At which biaxial strain in the (11-20) plane the volume per atom of TiVC2 (R-3m) reaches 9.228 Å³, within 0.020 Å³, is determined below by a series of PET-OMAD-S calculations in UPET. The available runs are restricted to the settings -3, -2, -1 and 0 %.

The search starts at −2 %, where the result is 8.992 Å³. It is known that stretching a crystal usually gives it more volume. With the present value too low, the appropriate next setting is 0 %, and it gives 9.241 Å³.

This meets the target within the tolerance, and the search is concluded. Interpolation between the runs places exactly 9.228 Å³ at about −0.10 %.